**On the strain along [0001] under uniaxial stress required for a given uniaxial stress of LiFeN (P6_3mc)**

The question is at which strain along [0001] under uniaxial stress the uniaxial stress of LiFeN (P6_3mc) reaches -0.751 GPa, within 0.100 GPa. I approached it with PBEsol calculations in VASP. It should be said that the calculations are restricted to -1.5, -0.75, +0.75 and +1.5 %.

At +0.75 %, the calculation gives 0.701 GPa. At this point the result is too high. It is known that more stretching needs more tensile stress, so the search moves to -0.75 %. This gives -0.718 GPa. This meets the target within the tolerance. The search is complete after two runs.